We look among 13 point defects in crystals that contain sulfur for a change in volume per atom of −2.1 % within 0.1 %, calculating one candidate after another with PET-OMat-S+D3(BJ) in UPET 0.3.1. Earlier calculations give the distance to the site's neighbours of each candidate:

| candidate | crystal structure | defect | mean distance to neighbours (Å) |
|---|---|---|---|
| Ga2S3 | P6_1 | Se-doped, cell of 30 atoms | 2.4412 |
| W4SeS7 | P3m1 | Cl-doped, cell of 36 atoms | 2.5076 |
| Cd5Se2S3 | Cm | 16.7% Bi | 2.8159 |
| W3MoSe2S6 | Pm | Br-doped, cell of 24 atoms | 2.6147 |
| Ga8Se5S3 | P3m1 | Fe-doped, cell of 48 atoms | 2.4047 |
| WTeS | P-3m1 | As-doped, −2.25% biaxial strain in the (0001) plane, cell of 24 atoms | 2.5825 |
| Hf2PtS6 | P-3m1 | As-doped, cell of 36 atoms | 2.6486 |
| HfSnS4 | P3m1 | 25% Sb | 2.6233 |
| Ga4TeSe2S | P3m1 | 25% P | 2.3139 |
| Ga4SeS3 | P3m1 | I-doped, −2.4% biaxial strain in the (0001) plane, cell of 32 atoms | 2.7241 |
| PtSn3SeS7 | R3m | P-doped, cell of 48 atoms | 2.5815 |
| Sb2AsS2 | C2/m | C-doped, cell of 30 atoms | 2.0985 |
| CuSbS2 | Pnma | Ti-doped, cell of 32 atoms | 2.3606 |

In earlier results for point defects in crystals that contain sulfur, distances to the site's neighbours and changes in volume per atom mostly rise together, a larger distance to the site's neighbours going with a larger change in volume per atom. This guides the choice.

1. The first run, for Ti-doped CuSbS2, gives 0.5 %.
2. Above the target, so a smaller distance to the site's neighbours is needed: C-doped Sb2AsS2, at 2.0985 Å, gives −2.0 %.

This crystal is therefore the answer, found after two runs.